Our aim is a band gap of 3.243 eV for RbAlO2 (Fd-3m), within 0.010 eV. The setting to vary is the biaxial strain in the (111) plane, and each run is a PBEsol calculation in GPAW. Runs can be done at -1.6, -0.8, 0, +0.8 and +1.6 %, but not at any setting in between or beyond.

Our starting point is 0 %, which gives 3.310 eV. That is too high, and one run does not show which way to go, so a second run is made at -0.8 %. It gives 3.336 eV.

From a straight line through the two latest results, the target should be reached at about +2.06 %. Running at +1.6 %, the nearest option, gives 3.163 eV. A linear estimate from the last two runs points to about +0.49 %. We use +0.8 %, the nearest setting we can run, and obtain 3.239 eV. This result is close enough, so no further runs are needed.